This section searches 12 crystals of the CsCl type for an elastic constant C44 of 86.5 GPa, with a tolerance of 2.0 GPa. Each candidate is calculated in turn with WC using SIESTA 5.4.2. The mean nearest-neighbour distance of the candidates, as obtained in earlier calculations, is summarised in the following table.

```
candidate,mean nearest-neighbour distance (Å)
VMn,2.4640
YAg,3.0945
TiAg,2.8045
MgZr,3.0235
CuPd,2.5636
CsBr,3.6561
AuPd,2.7457
HfRu,2.7830
MnAu,2.7513
LuAg,3.0278
FeRh,2.5791
ScRu,2.7498
```

For crystals of the CsCl type, earlier results indicate that the mean nearest-neighbour distance and the elastic constant C44 mostly move in opposite directions: a larger mean nearest-neighbour distance tends to accompany a smaller value of elastic constant C44. The choice of candidates follows this.

Starting with TiAg, the elastic constant C44 is found to be 76.7 GPa.

This result is too low, so the next candidate has a smaller mean nearest-neighbour distance: AuPd, with 2.7457 Å. It gives 101.7 GPa.

This result is too high, so the next candidate has a larger mean nearest-neighbour distance: HfRu, with 2.7830 Å. It gives 86.6 GPa.

This is the crystal that was looked for, and the search ends.